Calculations with optB88-vdW in CP2K 2026.2 are used to find which of 11 crystals that contain tin reaches a Debye temperature of 445.4 K, within 20.0 K. We go through the candidates one by one. For every candidate, the mean nearest-neighbour distance is already known from earlier calculations. Here they are.

| candidate | structure | mean nearest-neighbour distance (Å) |
|---|---|---|
| LuPd2Sn | Heusler | 2.92 |
| CsSnI2Cl | P4/mmm | 3.22 |
| SiSnC2 | P-4m2 | 2.00 |
| MgSnO3 | cubic perovskite | 2.18 |
| SnPb3Te4 | Pm-3m | 3.30 |
| Ba2TiSnO6 | Fm-3m | 2.19 |
| BaSnO3 | cubic perovskite | 2.28 |
| GeSnN2 | R-3m | 2.34 |
| CaSnO3 | cubic perovskite | 2.20 |
| SrSnO3 | cubic perovskite | 2.23 |
| SnC | zinc blende | 2.22 |

Earlier results for crystals that contain tin show that those with a larger mean nearest-neighbour distance mostly have a lower Debye temperature. We use this to guide the choice.

The first candidate is Ba2TiSnO6, which gives 539.2 K. The value is above the target. We therefore choose BaSnO3, which has a larger mean nearest-neighbour distance of 2.28 Å, and obtain 490.5 K. The last two results define a straight line. It reaches the target at a mean nearest-neighbour distance of roughly 2.36 Å, so we take GeSnN2, with 2.34 Å. The result is 451.6 K. That is close enough to 445.4 K, and the search ends with this crystal.